## Finding the strain along [0001] under uniaxial stress at which TiSnPb2O6 (R3m) reaches a set volume per atom

The task is to find the strain along [0001] under uniaxial stress at which TiSnPb2O6 (R3m) has a volume per atom of 13.669 Å³, within 0.010 Å³. The runs use PET-OMat-S in UPET. Only the following settings are available: -1.6, -0.8, 0, +0.8 and +1.6 %.

A first calculation at 0 % yields 13.530 Å³. The value so far is too low. Since stretching a crystal usually gives it more volume, the next setting is +0.8 %, which gives 13.595 Å³. By a linear estimate from the last two runs, the target lies near +1.71 %. The closest setting available, +1.6 %, gives 13.665 Å³. This is within the tolerance, so the search ends here.